### Finding the share of Zn replaced by Mg that gives Zn5CdSe6 (P3m1) a set lattice parameter c

At which share of Zn replaced by Mg does Zn5CdSe6 (P3m1) reach a lattice parameter c of 20.285 Å, within 0.005 Å? LDA calculations in VASP 6.6.1 answer this. The search is restricted to the settings 0, 20, 60, 80 and 100 %.

First, at 80 %, the result is 20.273 Å. The value falls short of the target. A second run at 60 %, to find the direction, gives 20.194 Å. That went the wrong way, so 100 % is tried instead and gives 20.286 Å. This is within the tolerance of the target, so the search ends. An interpolation between the runs gives about 98.5 % for exactly 20.285 Å.